The biaxial strain in the (0001) plane that gives Li2AgHF2 (P-3m1) a chosen mean nearest-neighbour distance

At which biaxial strain in the (0001) plane does the mean nearest-neighbour distance of Li2AgHF2 (P-3m1) reach 2.0645 Å? A deviation of 0.0010 Å is allowed. The runs use PBEsol in the unnamed code. The settings at which a calculation may be performed are restricted to -2.25, -1.5, -0.75 and 0 %.

The first result is 2.0684 Å. It comes from the run at -1.5 %.

So far the result was too high. It is known that stretching a crystal usually moves its atoms apart. That pointed to -2.25 % as the next setting. The run gave 2.0611 Å.

Result: no setting fits. The neighbours -2.25 % and -1.5 % straddle the target of 2.0645 Å. Both miss it by more than the tolerance. The closer value is 2.0611 Å, for -2.25 %. A straight line between the two results reaches the target at about -1.90 %.